### Which of the crystals that contain potassium has the desired volume per atom?

Out of 11 crystals that contain potassium, we look for a crystal whose volume per atom comes to 27.3 Å³, allowing 1.0 Å³. Its volume per atom is computed candidate by candidate with PBE in VASP.

The following table gives the known mean atomic mass of each candidate.

```
candidate           mean atomic mass (u)
KInBP2HO9 (P-1)                    24.78
K5NaTe3 (P-62m)                    66.81
KMg3ZnAsO3 (Amm2)                  33.37
KAu4Ge2 (I4/mcm)                  138.89
KLiTiN2 (P-4m2)                    24.38
K2CuBiI6 (Fm-3m)                  111.21
KYPt2Bi2 (Pmm2)                   156.02
KNa2SbI6 (P4/m)                    96.82
KSbSO2 (P4mm)                      44.98
KLaCr2O6 (P4/mmm)                  37.80
K2Li3GaO4 (P2_1/c)                 23.27
```

The choice of candidates is guided by what earlier results show for crystals that contain potassium, namely that those with a higher mean atomic mass mostly have a larger volume per atom. The first candidate is K5NaTe3, and its volume per atom comes out as 45.1 Å³. That result is too high, so a crystal with a lower mean atomic mass comes next: K2Li3GaO4, whose mean atomic mass is 23.27 u. It gives 12.8 Å³. A linear estimate from the last two results places the target at a mean atomic mass of roughly 42.82 u. Among those left, KSbSO2, with 44.98 u, is nearest, and its result is 19.7 Å³. The results gathered so far, read alongside the rule that steered the search, point to a mean atomic mass somewhere between 44.98 u and 66.81 u for the crystal we are looking for. None of the remaining candidates lies in that range, so the search stops here. Of all the crystals computed, KSbSO2 came nearest, at 19.7 Å³.